Tuning the electron affinity of BaClF (P4/nmm) by thickness of a film with (100) faces

This search determines the thickness of a film with (100) faces that gives BaClF (P4/nmm) an electron affinity of 1.08 eV within 0.02 eV. Each run is a PBE0@PBE calculation in GPAW. Geometries come from a prior relaxation with r2SCAN. Only the following settings can be computed: 4.3, 6.5, 8.7 and 10.9 Å.

The initial run is at 6.5 Å. It gives 0.70 eV.

This is below the target, and one run does not show which direction raises it, so a second run is made at 8.7 Å. It gives 0.69 eV.

The change moved away from the target. A run on the other side, at 4.3 Å, gives 1.08 eV.

This is within the tolerance, and the search ends here.

The following table gives every run described above, in chronological order.

```
thickness (Å)  electron affinity (eV)
6.5                              0.70
8.7                              0.69
4.3                              1.08
```